The question here is at which pressure the mean nearest-neighbour distance of TiSiC2 (P3m1) reaches 1.922 Å, within 0.002 Å. I answered it with PBE calculations in VASP. Runs are possible only at the following settings: 0, 3, 6, 9 and 12 GPa.

The search begins at 0 GPa. Here the result is 1.947 Å. So far the result is too high. Since pressure usually brings the atoms closer together, the next setting should be 3 GPa. The run with 3 GPa gives 1.937 Å. The result is closer to the target, but not close enough. I continued in the same direction to 9 GPa. There the result is 1.919 Å. The target is bracketed by the runs at 3 GPa and 9 GPa. A run in between, at 6 GPa, gives 1.928 Å. Between 6 GPa and 9 GPa there is no further setting. The target of 1.922 Å lies between their two results. Still, both are outside the tolerance. Of the two, 9 GPa comes closest with 1.919 Å. A linear estimate gives about 8.0 GPa for the target.